Among 13 films that contain silicon, one with a work function of 4.88 eV, within 0.04 eV, was searched for by calculating candidates one by one with PBEsol in VASP 6.6.1. For each candidate, the table below lists the mean nearest-neighbour distance from earlier calculations.

```
candidate,crystal structure,film,mean nearest-neighbour distance (Å)
CoRuSi2(110),P4/mmm,4.1 Å,2.367
ZrPtSi2(100),Pmn2_1,8.1 Å,2.526
Fe3RuSi4(001),–,"9 Å, Ru at the surface",2.292
MnSiSb2(11-20),P3m1,6.0 Å,2.573
Co3Mo2Si10(110),–,"10 Å, Mo at the surface",2.305
CoNiSi4(100),C2/m,6.2 Å,2.270
Zr2Hf3Si10(001),–,"9 Å, Zr at the surface",2.521
CaAl2Si2(11-20),P-3m1,6.2 Å,2.577
CoNiSi2(010),Pmn2_1,5.2 Å,2.260
HfNiSi(110),half-Heusler,10.1 Å,2.405
ZrSi2(110),Cmcm,10.7 Å,2.521
PdPtSi(10-10),P-62m,5.6 Å,2.393
Ni2SiGe(110),Pmm2,9.0 Å,2.321
```

In earlier results for films that contain silicon, those with a larger mean nearest-neighbour distance were mostly found to have a smaller work function, and the candidates were selected accordingly. The first candidate, Ni2SiGe(110), gives a work function of 4.75 eV. The result falls short of the target. Moving to a smaller mean nearest-neighbour distance, we calculated Co3Mo2Si10(110) (2.305 Å) and obtained 4.88 eV. Accordingly, this is the crystal being sought, found after two runs.